Searching crystals of two elements for a target volume per atom

I ask which of 11 crystals of two elements has a volume per atom of 11.342 Å³, within 0.900 Å³, and calculate the volume per atom one candidate at a time with PET-MAD-S 1.6+D3(BJ) in UPET. The following table lists the mean atomic mass of all candidates, which is known beforehand.

```json
[
  {"candidate": "SrF2 (Pnma)", "mean atomic mass (u)": 42},
  {"candidate": "MgCl2 (fluorite)", "mean atomic mass (u)": 32},
  {"candidate": "BaO (P4/nmm)", "mean atomic mass (u)": 77},
  {"candidate": "Bi2Te3 (R-3m)", "mean atomic mass (u)": 160},
  {"candidate": "MgI2 (R-3m)", "mean atomic mass (u)": 93},
  {"candidate": "SiSn (wurtzite)", "mean atomic mass (u)": 73},
  {"candidate": "ZnCl2 (R-3m)", "mean atomic mass (u)": 45},
  {"candidate": "SnS2 (P6_3mc)", "mean atomic mass (u)": 61},
  {"candidate": "Al4C3 (R-3m)", "mean atomic mass (u)": 21},
  {"candidate": "GaTe (R3m)", "mean atomic mass (u)": 99},
  {"candidate": "GeC (P6_3mc)", "mean atomic mass (u)": 42}
]
```

In earlier results for crystals of two elements, candidates with a higher mean atomic mass mostly showed a larger volume per atom. I choose the next candidate accordingly.

I start with SnS2, whose volume per atom comes out as 22.956 Å³. The value lies above the target, so I select Al4C3, with a lower mean atomic mass of 21 u. I find 11.385 Å³. The value agrees with 11.342 Å³ within the tolerance, so this crystal is the answer to the search.